## Determination of the biaxial strain in the (11-20) plane that sets the maximum zone-centre phonon frequency without LO shift of Zn3CdSe2S2 (R3m)

The aim is to find the biaxial strain in the (11-20) plane at which Zn3CdSe2S2 (R3m) has a maximum zone-centre phonon frequency without LO shift of 341.7 cm⁻¹, within 1.0 cm⁻¹. The maximum zone-centre phonon frequency without LO shift is calculated with r2SCAN in the unnamed code. Runs are possible only at the following settings: -1.2, 0, +1.2 and +2.4 %.

The search starts at 0 %, which gives 334.2 cm⁻¹. The result falls short of the target, and one run gives no direction. The second run, at +1.2 %, yields 326.3 cm⁻¹. By a linear estimate through the last two points, the target lies at about -1.1 %. The next run uses -1.2 % and yields 341.5 cm⁻¹. This is within the tolerance of the target, and the search stops after three runs.